A maximum gap near the Fermi level of 1.14 eV, to within 0.20 eV, is sought among 13 point defects in crystals that contain silicon. Each candidate in turn is calculated with r2SCAN in VASP. The table below gives the distance to the site's neighbours of each candidate, taken from earlier calculations.

\begin{tabular}{lrrr}
\hline
candidate & crystal structure & defect & mean distance to neighbours (Å) \\
\hline
SiGe5C6 & P31m & 20\% Al & 2.008 \\
CdSiP2 & I-42d & N-doped, cell of 32 atoms & 2.133 \\
SiGeO4 & Cmmm & Ta-doped, cell of 24 atoms & 1.994 \\
Si4PbC5 & I-4 & 20\% N & 1.949 \\
CdSiAs2 & I-42d & Cu-doped, cell of 32 atoms & 2.446 \\
Si3N4 & P6\_3/m & Se-doped, cell of 28 atoms & 1.961 \\
Si3Ge5 & P3m1 & 5\% Al & 2.434 \\
HfSiC2 & R3m & Nb-doped, +2.25\% biaxial strain in the (0001) plane, cell of 28 atoms & 2.072 \\
Si4Ge & Cm & Al-doped, cell of 30 atoms & 2.437 \\
SiS2 & I-42d & Au-doped, cell of 24 atoms & 2.352 \\
HfSiO4 & I4\_1/amd & 16.7\% Al & 1.722 \\
Si7Ge & Cm & 7.14\% Al & 2.430 \\
Si2N2O & Cmc2\_1 & B-doped, cell of 30 atoms & 1.557 \\
\hline
\end{tabular}

In earlier results for point defects in crystals that contain silicon, a smaller maximum gap near the Fermi level was mostly found where the distance to the site's neighbours was larger. This relation, limited to point defects in crystals that contain silicon, is used to select candidates. The first candidate is N-doped CdSiP2, with a maximum gap near the Fermi level of 1.38 eV. The result is above the target, which points to a crystal with a larger distance to the site's neighbours. Au-doped SiS2, whose distance to the site's neighbours is 2.352 Å, gives 2.38 eV. The value for Au-doped SiS2 departs from the target, contrary to expectation from its distance to the site's neighbours. Other factors play a part, and the search proceeds. Since the result exceeds the target, Cu-doped CdSiAs2 is chosen next for its larger distance to the site's neighbours of 2.446 Å. Its value is 1.09 eV. Being within the tolerance, this crystal satisfies the search, and no further candidates are examined.